**Strain along [010] under uniaxial stress as a control parameter for the volume per atom of BaSrCl2F2 (Imma)**

The volume per atom of BaSrCl2F2 (Imma) was calculated with VASP at the PBE level for several values of the strain along [010] under uniaxial stress, until a value of 22.37 Å³ was reached within 0.01 Å³. Only the settings -1, -0.5, 0, +0.5 and +1 % could be sampled in the calculations.

The search was started at 0 %, where 22.29 Å³ was found. The value obtained so far was too low. Since stretching a crystal usually gives it more volume, the search moved to +0.5 %, which gave 22.33 Å³. From a straight line through the two most recent points, the target is expected at about +1.00 %. The run at +1 %, the nearest available setting, yielded 22.37 Å³. This is within the tolerance, and the search was therefore ended.